Using biaxial strain in the (001) plane to adjust the density of Sr2NbVO6 (P4/mmm)

The goal is a density of 5.52 g/cm³ for Sr2NbVO6 (P4/mmm), with a tolerance of 0.01 g/cm³. We vary the biaxial strain in the (001) plane and calculate each case with PBE in Quantum ESPRESSO 7.5. The available settings are limited to -2.25, -1.5, -0.75 and 0 %. Other settings cannot be computed.

A first calculation at 0 % gives 5.46 g/cm³.

Here the result is too low. Since stretching a crystal usually lowers its density, we can tell where to look rather than guess. The next run uses -1.5 %, and it yields 5.58 g/cm³.

The last two runs define a straight line. It meets the target at about -0.75 %, so we take the nearest setting, -0.75 %. The result is 5.52 g/cm³.

That is close enough to 5.52 g/cm³, and we can stop here.